The question is at which biaxial strain in the (001) plane the density of GaInTeSe (Ima2) reaches 6.10 g/cm³, within 0.01 g/cm³. I answered it with PBEsol calculations in VASP. We can run the calculations at -1, 0, +1 and +2 % and at no other setting.

Starting at -1 %, the result is 6.18 g/cm³.

So far the value is too high. The next setting follows from the fact that stretching a crystal usually lowers its density, which points to 0 %. Its result is 6.10 g/cm³.

That result is within the tolerance of the target, which ends the search.